In this section I look for the strain along [001] under uniaxial stress that brings the volume per atom of Zn3CdSn2O8 (Pm) to 11.776 Å³, within 0.010 Å³, with calculations done in the unnamed plane-wave code at the PBEsol level. Only the settings -3.6, -2.4, -1.2 and 0 % were available for the runs.

I started with a run at -2.4 %, which gives 11.856 Å³.

Physics gives a clear hint here: stretching a crystal usually gives it more volume. With the value too high, the next setting to try was -3.6 %, and it produced 11.779 Å³. As this falls within the allowed deviation from 11.776 Å³, the search stopped here, having taken two runs in total.